Question: at which thickness of a film with (100) faces does the ionisation energy of GeO2 (rutile) reach 8.446 eV, within 0.010 eV? Calculations with PBE in GPAW answer it. Runs are possible only at the following settings: 4.5, 6.7, 8.9 and 11.2 Å.

A first run at 4.5 Å yields 8.576 eV. The value from the first run, taken at an end of the range, is too high. This leaves the settings on one side only, and 6.7 Å comes next, giving 8.446 eV. The result is close enough to 8.446 eV, and the search is complete after two runs.